The search covers 12 point defects in crystals that contain aluminium. The goal is a maximum gap near the Fermi level within 0.100 eV of 0.452 eV, computed with r2SCAN in the unnamed plane-wave code for one candidate after another. Known distances to the site's neighbours from earlier calculations, one per candidate:

| candidate | crystal structure | defect | mean distance to neighbours (Å) |
|---|---|---|---|
| ScAl2In3N6 | P31m | Mg-doped, cell of 36 atoms | 2.07 |
| InAlN2 | Cm | C-doped, cell of 32 atoms | 2.08 |
| Al3Ga4As7 | R3m | Sn-doped, cell of 42 atoms | 2.66 |
| AlAgO2 | R-3m | Ga-doped, cell of 28 atoms | 1.98 |
| Zn3AlInO6 | R3m | Ga-doped, cell of 44 atoms | 1.89 |
| Mg2AlAgS4 | I-42m | Ca-doped, cell of 64 atoms | 2.67 |
| Al3GaIn2N6 | P3m1 | Ge-doped, cell of 36 atoms | 2.42 |
| AlGa2In2As5 | R3m | Cd-doped, cell of 40 atoms | 2.61 |
| AlBN2 | Pmc2_1 | Zn-doped, cell of 64 atoms | 1.96 |
| AlGaIn2Sb4 | Cm | Hg-doped, cell of 32 atoms | 2.79 |
| AlGaInP3 | P3m1 | Mg-doped, cell of 24 atoms | 2.50 |
| Al3Ga3SbAs5 | P3m1 | 8.33% Si | 2.52 |

Earlier results for point defects in crystals that contain aluminium show that those with a larger distance to the site's neighbours mostly have a smaller maximum gap near the Fermi level. This guides the choice. For C-doped InAlN2, the first candidate, the calculated maximum gap near the Fermi level is 1.027 eV. The result lies above the target. A crystal with a larger distance to the site's neighbours comes next, Ge-doped Al3GaIn2N6 (2.42 Å), and gives 0.620 eV. The last two results, joined by a straight line, point to a distance to the site's neighbours of roughly 2.56 Å. Among those left, Al3Ga3SbAs5 with 8.33% Si is closest at 2.52 Å, and its result is 0.634 eV. The rule of thumb fails for Al3Ga3SbAs5 with 8.33% Si, whose result is further from the target. Since the distance to the site's neighbours does not tell the whole story, the search continues. To bring the value down, the next choice has a larger distance to the site's neighbours: Sn-doped Al3Ga4As7, with 2.66 Å, giving 1.116 eV. The result for Sn-doped Al3Ga4As7 moved away from the target, against the rule of thumb, so the distance to the site's neighbours is not all that counts. The search continues. Since the value exceeds the target, we pick Hg-doped AlGaIn2Sb4, with a larger distance to the site's neighbours of 2.79 Å. Its result is 0.377 eV. This crystal is the one that was looked for, so the search ends after five runs.